## A crystal with a chosen electron affinity among films with (001) faces

We search 12 films with (001) faces for one with an electron affinity of 2.1 eV within 0.1 eV, calculating the electron affinity with PBEsol in GPAW 26.7.0 for one candidate at a time. We use crystal structures that were previously relaxed with PBE. We collect the band gap of the candidates, taken from earlier calculations, in the following table.

| candidate | crystal structure | film | band gap (eV) |
|---|---|---|---|
| WPbO4(001) | I4_1/a | 6.1 Å | 3.518 |
| LiInO2(001) | I4_1/amd | 9.5 Å | 0.932 |
| TaNO(001) | P2_1/c | 10.3 Å | 1.803 |
| TiGe2O6(001) | C2 | 5.9 Å | 2.781 |
| Hf2Ge3O10(001) | – | 7 Å, Hf at the surface | 1.331 |
| SnF2(001) | P4_12_12 | 10.6 Å | 3.170 |
| LiO2(001) | Pnnm | 5.3 Å | 0.364 |
| BaF2(001) | Pnma | 16.0 Å | 5.937 |
| Cd2P3Cl(001) | C2/c | 3.8 Å | 1.572 |
| PbF2(001) | Pnma | 11.5 Å | 4.217 |
| MgC2(001) | I4/mmm | 11.3 Å | 2.469 |
| CsI3(001) | Pnma | 5.2 Å | 1.935 |

Earlier results for films with (001) faces show that those with a larger band gap mostly have a smaller electron affinity, and this trend guides the choice among the candidates.

For TiGe2O6(001), the first candidate, we obtain an electron affinity of 5.0 eV.

Since the result is too high, the next candidate has a larger band gap. For BaF2(001) (5.937 eV), we obtain 0.9 eV.

The value falls short of the target, and we choose PbF2(001), whose band gap is smaller at 4.217 eV. It gives 2.1 eV.

The result identifies this crystal as the one sought.